**Finding the pressure that gives CoCuAu2 (C2/m) the wanted mean nearest-neighbour distance**

The question is at which pressure the mean nearest-neighbour distance of CoCuAu2 (C2/m) reaches 2.7027 Å, within 0.0030 Å. I answered it with CHGNet 0.3.0 calculations in the chgnet package. At the moment the only settings I can compute are 0, 3, 6 and 12 GPa.

The first run, at 12 GPa, gives 2.6479 Å. The current value is too low. The relevant fact here is that pressure usually brings the atoms closer together. Following it, the next setting is 6 GPa. That run gives 2.6751 Å. A linear estimate through the last two runs points to about −0.1 GPa. 0 GPa is the nearest setting available, and it gives 2.7038 Å. At 0 GPa I get 2.7038 Å, which is within tolerance. That ends the search after three runs.